This search varies the biaxial strain in the (001) plane for BiSb (P2/c) until its density comes within 0.020 g/cm³ of 8.481 g/cm³. Each run uses PBEsol in VASP 6.6.1. Runs are possible only at -1, -0.5, 0, +0.5 and +1 %.

The first run, at −1 %, gives 8.652 g/cm³. With the value too high, the search turns to 0 %, because stretching a crystal usually lowers its density. The run gives 8.486 g/cm³. With this result inside the tolerance, the search ends. It takes two runs in all.